### Target surface energy in films with (10-10) faces

The target is a surface energy of 3.08 J/m², within 0.10 J/m². The candidates are 13 films with (10-10) faces. They are calculated one after the other with PBEsol in VASP 6.6.1. Below are the candidates with their mean nearest-neighbour distance, taken from earlier calculations.

| candidate | crystal structure | film | mean nearest-neighbour distance (Å) |
|---|---|---|---|
| TiNbN2(10-10) | P-3m1 | 10.1 Å | 2.09 |
| Zr2NbN3(10-10) | P-3m1 | 8.3 Å | 2.12 |
| MoB2(10-10) | P6_3/mmc | 10.1 Å | 1.90 |
| InAgO2(10-10) | R-3m | 4.7 Å | 2.04 |
| NiCu(10-10) | R-3m | 4.3 Å | 2.37 |
| YSc2N3(10-10) | P-3m1 | 5.6 Å | 2.02 |
| AlIn5N6(10-10) | P31m | 10.4 Å | 2.02 |
| Sr4Se3S(10-10) | R-3m | 6.3 Å | 2.89 |
| Ga2InN3(10-10) | P-3m1 | 5.3 Å | 1.93 |
| YAuO2(10-10) | P6_3/mmc | 9.2 Å | 2.05 |
| MgSe(10-10) | wurtzite | 18.3 Å | 2.54 |
| CdHgS2(10-10) | P6_3mc | 3.6 Å | 2.45 |
| NiBi(10-10) | NiAs type | 10.7 Å | 2.60 |

The choice is guided by earlier results. For films with (10-10) faces, a larger mean nearest-neighbour distance mostly means a lower surface energy.

We start with YAuO2(10-10), which gives 0.75 J/m².

Below target. We move to a smaller mean nearest-neighbour distance and calculate Ga2InN3(10-10), at 1.93 Å. This gives 2.06 J/m².

Too low. Next comes MoB2(10-10), whose mean nearest-neighbour distance is smaller at 1.90 Å. Its result is 3.08 J/m².

The result matches the target within the tolerance. The search ends with this crystal after three runs.